Using PBEsol in CP2K, the effective electron mass of 12 crystals that contain lanthanum is calculated one candidate at a time until one lies within 0.020 mₑ of 1.265 mₑ. The structures used here had been relaxed with r2SCAN in a previous step. For each candidate, the minimum direct gap from earlier calculations is given in the table.

| candidate | structure | minimum direct gap (eV) |
|---|---|---|
| LaInSe3 | Pnma | 0.88 |
| KLaHfO4 | P4/nmm | 3.64 |
| La2Lu2N3F3 | Pm | 1.90 |
| LaZrNO2 | Pmma | 1.17 |
| LaYAl2O6 | P4/mmm | 3.37 |
| LaHfNO2 | I2_12_12_1 | 2.72 |
| LaGa2BiO6 | I-42m | 2.44 |
| KLaGeO4 | P4/nmm | 1.88 |
| LaYMgO4 | Aem2 | 3.81 |
| LaScB2S6 | R-3 | 1.93 |
| La2O3 | Pbcn | 3.83 |
| LaMgAlO4 | Aem2 | 2.44 |

The choice is guided by earlier results for crystals that contain lanthanum, in which a larger minimum direct gap mostly coincides with a larger effective electron mass.

The search begins with KLaGeO4. Its effective electron mass is 0.354 mₑ. The result falls short of the target. The next candidate therefore has a larger minimum direct gap: La2O3 (3.83 eV), which gives 1.262 mₑ. With a result inside the tolerance, this is the crystal sought, found after two runs.